**Matching a desired ionisation energy within films that contain sulfur**

We search 11 films that contain sulfur for an ionisation energy of 4.903 eV within 0.080 eV. The ionisation energy of each candidate is calculated separately with PBE in GPAW 26.7.0. For each candidate, the mean nearest-neighbour distance has been calculated before. These values are summarised in the table that follows.

```json
[
  {"candidate": "PbS(001)", "crystal structure": "rock salt", "film": "15.0 Å", "mean nearest-neighbour distance (Å)": 2.8540},
  {"candidate": "ZrTiS4(010)", "crystal structure": "P2_1/m", "film": "3.7 Å", "mean nearest-neighbour distance (Å)": 2.3239},
  {"candidate": "In2S3(10-11)", "crystal structure": "R-3c", "film": "11.0 Å", "mean nearest-neighbour distance (Å)": 2.5131},
  {"candidate": "Cu6Ag2SO3(0001)", "crystal structure": "–", "film": "12 Å, S at the surface", "mean nearest-neighbour distance (Å)": 1.9690},
  {"candidate": "Be2Cd2TeS3(11-20)", "crystal structure": "P3m1", "film": "5.9 Å", "mean nearest-neighbour distance (Å)": 2.2713},
  {"candidate": "Zn3SO2(100)", "crystal structure": "Imm2", "film": "3.5 Å", "mean nearest-neighbour distance (Å)": 1.9538},
  {"candidate": "Hg2SeS(11-20)", "crystal structure": "P3m1", "film": "8.7 Å", "mean nearest-neighbour distance (Å)": 2.5490},
  {"candidate": "CrS2(110)", "crystal structure": "I-42d", "film": "5.4 Å", "mean nearest-neighbour distance (Å)": 2.3026},
  {"candidate": "Ge5Te3SeS(010)", "crystal structure": "Cm", "film": "8.2 Å", "mean nearest-neighbour distance (Å)": 2.6301},
  {"candidate": "SrS(110)", "crystal structure": "rock salt", "film": "8.6 Å", "mean nearest-neighbour distance (Å)": 2.8946},
  {"candidate": "NaLiAl2S4(11-20)", "crystal structure": "P3m1", "film": "7.7 Å", "mean nearest-neighbour distance (Å)": 2.2987}
]
```

The choice of candidates is guided by earlier results for films that contain sulfur. In these, the ionisation energy is mostly lower when the mean nearest-neighbour distance is larger.

Starting with NaLiAl2S4(11-20), the result is 5.834 eV.

The result is above the target. A larger mean nearest-neighbour distance is chosen next: Ge5Te3SeS(010), with 2.6301 Å, which gives 4.882 eV.

This crystal is the one that was sought. Its value matches the target of 4.903 eV within the tolerance.